We are looking for a crystal with a transverse speed of sound of 2.37 km/s, within 0.09 km/s, among 8 crystals that contain vanadium. The transverse speed of sound of each candidate is calculated with SevenNet-l3i5 in SevenNet 0.13.0, one by one.

Earlier calculations already give the mean nearest-neighbour distance of each candidate, as listed below.

```
candidate             mean nearest-neighbour distance (Å)
V4Fe4BiAs3 (P-43m)                                   2.42
Ti2VCN2 (I4mm)                                       2.08
VPd3 (Cu3Au type)                                    2.76
V4Co2Ni2Si3Ge (Fmm2)                                 2.33
HfNb2V2N5 (I4mm)                                     2.10
Zr2VN3 (Immm)                                        2.18
ZrTi2VN4 (C2/m)                                      2.08
Ti2NbVGe8 (C222)                                     2.62
```

The choice is guided by a pattern seen earlier in crystals that contain vanadium. Those whose mean nearest-neighbour distance is larger mostly have a lower transverse speed of sound.

We start with HfNb2V2N5, which comes out at 3.16 km/s.

The value lies above the target. A crystal with a larger mean nearest-neighbour distance should help, so V4Co2Ni2Si3Ge (2.33 Å) is next, giving 2.68 km/s.

A linear estimate from the last two results points to a mean nearest-neighbour distance near 2.48 Å. Of those still untested, V4Fe4BiAs3 is closest at 2.42 Å, and it comes out at 2.17 km/s.

After three runs, the search comes up empty. Going by the results so far and the rule that guided the search, the crystal we want should have a mean nearest-neighbour distance between 2.33 Å and 2.42 Å, yet none of the remaining candidates falls in that window. The closest result was that of V4Fe4BiAs3, at 2.17 km/s.